A screen of crystals that contain selenium by maximum atomic spin moment

Which of 10 crystals that contain selenium has a maximum atomic spin moment of 2.92 μB, within 0.20 μB? The maximum atomic spin moment is calculated for one candidate at a time. The calculations use PBE+U in VASP 6.6.1.

For each candidate, the volume per atom has already been calculated. The values are collected below.

```
candidate    structure  volume per atom (Å³)
VSeO4F            C2/c                  13.8
Ni2SeO4         P4_122                  11.6
FeSeO3F         P2_1/c                  13.5
CsGdHgSe3         Cmcm                  33.4
Ba4Co6SeO16       Fmm2                  18.3
Rb2FeSe2O6        R-3m                  17.0
Rb2CoSe2O6        C2/m                  16.6
Gd2CdSe2O2    P4_2/nmc                  21.0
CoSeO4F           C2/c                  13.1
Eu2GeSe4          P2_1                  29.4
```

Among crystals that contain selenium, a larger volume per atom mostly goes with a larger maximum atomic spin moment. Earlier results show this. We use it to pick the next candidate.

The first calculation is for Ni2SeO4. It gives a maximum atomic spin moment of 1.77 μB.

The result is below the target. A crystal with a larger volume per atom is needed. Rb2CoSe2O6 has a volume per atom of 16.6 Å³, and it gives 2.74 μB.

The search ends here. This crystal is the one sought.